We are looking for a density of 3.191 g/cm³, within 0.200 g/cm³, among 13 crystals of four elements. The density is calculated for one crystal at a time, with PBE+D3(BJ) in VASP. The candidates and their known mean atomic mass are as follows.

```
candidate            mean atomic mass (u)
KYI2F2 (R3m)                           70
VSbTe2Se2 (P2/m)                       98
PtW3Se6S2 (P3m1)                      107
In8Te2Se5S (Pm)                       100
ZrTiI2N2 (Pmm2)                        70
TaW2MoS8 (P1)                          75
GaCuI2Br2 (C2/m)                       91
Bi4Sb4Te5Se7 (P2/m)                   126
Ca2H2BrCl (P4mm)                       33
Li2PH2Cl (Amm2)                        14
NbMo3Se4S4 (P3m1)                      69
BiSbTeSe2 (R-3m)                      123
GaAsTeSe2 (R3m)                        86
```

Among crystals of four elements, a higher mean atomic mass has mostly gone with a higher density in earlier results, which tells us where to look. The first candidate is NbMo3Se4S4. Its density comes out as 6.057 g/cm³. Too high a result points to a lower mean atomic mass, and Li2PH2Cl, at 14 u, is calculated next, yielding 1.646 g/cm³. A straight line through the last two results puts the target at a mean atomic mass of about 33 u. Of the remaining candidates, Ca2H2BrCl comes nearest (33 u), and it gives 3.118 g/cm³. This crystal fits the target, and the search is done.